## The biaxial strain in the (001) plane at which Si2Ge (C2/c) reaches the wanted density

The question was which biaxial strain in the (001) plane brings the density of Si2Ge (C2/c) to 3.48 g/cm³, give or take 0.01 g/cm³. I answered it with Tersoff runs in LAMMPS 22 Jul 2025. Keep in mind that the settings are limited to -3.6, -2.4, -1.2 and 0 %.

The starting point was 0 %, which gave 3.42 g/cm³. We are too low at this point. It is known that stretching a crystal usually lowers its density. That points to -1.2 %, which gives 3.48 g/cm³. This lies within the tolerance of the target. The search took two runs.